The aim here is a volume per atom of 25.713 Å³ for CdPbSe2 (R-3m), accurate to 0.070 Å³, and the setting to vary is the biaxial strain in the (0001) plane. All runs use PBEsol in VASP 6.6.1. The calculations are limited to a fixed set of settings, namely -1.5, 0, +1.5 and +3 %, and no values in between are available.

We begin at 0 % and obtain 25.214 Å³. The value so far is too low. Since stretching a crystal usually gives it more volume, the next setting should lie on the side this indicates, and so we take +3 %, which gives 25.887 Å³. The target is enclosed by the runs at 0 % and +3 %. A run at +1.5 %, between the two, gives 25.557 Å³. No available setting meets the tolerance. The target of 25.713 Å³ lies between the results for the neighbouring settings +1.5 % and +3 %, yet both miss it by too much. The nearest is +1.5 %, with 25.557 Å³, and linear interpolation places the target at roughly +2.2 %.